# A search over films that contain antimony for a chosen ionisation energy

In this exercise we look among 12 films that contain antimony for one with an ionisation energy of 2.925 eV, within 0.040 eV. The ionisation energy is calculated for one candidate at a time with PBE in VASP. The table below lists the mean nearest-neighbour distance of every candidate, taken from earlier calculations.

```
candidate	crystal structure	film	mean nearest-neighbour distance (Å)
LiZnSb(10-10)	P6_3mc	15.5 Å	2.675
Al4Sb2AsP(11-20)	R3m	6.3 Å	2.509
Al2Ga3Sb5(100)	I-4m2	6.6 Å	2.689
Al4SbAs3(11-20)	R3m	6.2 Å	2.495
Al2SbAs(11-20)	R3m	12.7 Å	2.527
In3SbP2(11-20)	P3m1	8.7 Å	2.609
Ba2AgSb(110)	Heusler	8.9 Å	3.553
AlInBiSb(11-20)	R3m	9.2 Å	2.757
AlGa4Sb5(11-20)	R3m	8.8 Å	2.682
Li2NbSbO6(11-20)	R-3	7.8 Å	1.926
Al2InSb3(010)	Imm2	6.7 Å	2.724
B2SbP(11-20)	P3m1	6.9 Å	1.992
```

Since earlier results for films that contain antimony show that those with a larger mean nearest-neighbour distance mostly have a lower ionisation energy, we let the mean nearest-neighbour distance guide our choice.

As a first candidate we take Al2SbAs(11-20), which gives 4.939 eV. Because the value is above the target, we look for a larger mean nearest-neighbour distance and take Ba2AgSb(110) (3.553 Å). Its result is 2.940 eV. That makes this crystal the one sought, and no further candidates need to be checked.